Screening of crystals of space group P3m1 that contain tellurium for a chosen lattice parameter a

I wanted to find which of 11 crystals of space group P3m1 that contain tellurium has a lattice parameter a of 4.49 Å, within 0.03 Å, calculating the lattice parameter a for one candidate at a time with SevenNet-l3i5+D3(BJ) in SevenNet 0.13.0.

For every candidate, the mean atomic mass was known beforehand. It is listed below.

| candidate | mean atomic mass (u) |
|---|---|
| Zn3PbTe4 | 114 |
| Zn3HgTe4 | 113 |
| Zn3In2Te6 | 108 |
| Al4TeSeS2 | 47 |
| Al4TeSe2S | 53 |
| MgZn2Cd3Te6 | 105 |
| Ga4TeSe3 | 80 |
| Ga4TeSe2S | 75 |
| In4TeSe2S | 97 |
| MgZn3Te4 | 91 |
| Mo2TeSe3 | 93 |

Among crystals of space group P3m1 that contain tellurium, earlier results indicate that a higher mean atomic mass usually comes with a larger lattice parameter a. This tells me which candidate to try.

Starting candidate: MgZn3Te4, result 4.36 Å. To bring the value up, I picked MgZn2Cd3Te6, with a higher mean atomic mass (105 u), and got 4.49 Å. With this result inside the tolerance, I have found the crystal, after two runs.